This section reports on a search among 12 crystals that contain nitrogen for one with a maximum zone-centre phonon frequency without LO shift of 606.9 cm⁻¹, with a tolerance of 8.0 cm⁻¹. Each candidate is calculated in turn with PBEsol in VASP. Earlier calculations give the following values of the mean nearest-neighbour distance for the candidates.

| candidate | structure | mean nearest-neighbour distance (Å) |
|---|---|---|
| Al2GaInN4 | P-42m | 1.94 |
| Al2PN | Pmc2_1 | 2.03 |
| InAlN2 | Pmn2_1 | 1.95 |
| TiNb2CN2 | Amm2 | 2.19 |
| Ca2IN | R-3m | 2.67 |
| ZrNb2CN2 | Immm | 2.22 |
| LaIn2N3 | P-3m1 | 2.41 |
| HfTi3N2 | Amm2 | 2.09 |
| TaNb3N4 | Pmm2 | 2.19 |
| Ca2MgPN | P4/mmm | 2.39 |
| Li2GeN2 | I4/mmm | 1.84 |
| Y2AlInN4 | P2/m | 2.25 |

Earlier results for crystals that contain nitrogen show that those with a larger mean nearest-neighbour distance mostly have a lower maximum zone-centre phonon frequency without LO shift, and this guides the choice of candidates. The search started from InAlN2, for which the calculated maximum zone-centre phonon frequency without LO shift is 720.5 cm⁻¹. As the value is too high, the search moved to a larger mean nearest-neighbour distance, taking TiNb2CN2 (2.19 Å). The outcome was 607.8 cm⁻¹. This identifies the crystal sought, and no further candidates need to be examined.